Which of the films with (100) faces that contain palladium has the wanted net spin moment per atom?

This search looks among 9 films with (100) faces that contain palladium for a net spin moment per atom of 0.52 μB within 0.02 μB. Candidates are taken one by one, and each is calculated with PBE in VASP 6.6.1.

The density of states near the Fermi level of each candidate is known from earlier calculations and is listed in the table below.

```
candidate,crystal structure,film,DOS within 0.2 eV of the Fermi level (states/eV per atom)
CoNiPd(100),I4mm,5.3 Å,1.3
Pd2Pt2Ru(100),–,"8 Å, Ru at the surface",1.6
NiPd(100),Pmmn,9.4 Å,1.8
CoPd(100),C2/m,13.1 Å,1.3
FeCoPd(100),I4mm,5.6 Å,0.8
Ni3PdPt(100),–,"8 Å, Pd at the surface",1.6
NiPdPt2(100),–,"9 Å, Ni at the surface",1.8
Ni3Pd2(100),C2/m,11.2 Å,1.6
Ni2Pd(100),Immm,5.3 Å,1.9
```

We can use a trend from earlier results for films with (100) faces that contain palladium: those with a higher density of states near the Fermi level mostly show a smaller net spin moment per atom. The first candidate is Ni3Pd2(100), and its net spin moment per atom comes out as 0.57 μB. The result lies above the target, so we pick NiPd(100), whose density of states near the Fermi level of 1.8 states/eV per atom is higher. Its result is 0.52 μB. That is within the tolerance, so the search ends with this crystal.